The target is a lattice parameter c of 6.176 Å for ZnSnO3 (C2/m). A deviation of up to 0.007 Å is acceptable. We change the pressure and calculate with PBE in VASP 6.6.1. Keep in mind that only a few settings are available. They are 0, 1.5, 3 and 6 GPa.

Let us start with 3 GPa. The result is 6.102 Å.

The current value is too low. Here the physics helps, since pressure usually shortens the lattice parameters. The next setting is therefore 1.5 GPa. It gives 6.138 Å.

Draw a straight line through the last two runs. It reaches the target at about -0.1 GPa. The nearest available setting is 0 GPa, which gives 6.174 Å.

This result is within the tolerance. No more runs are needed.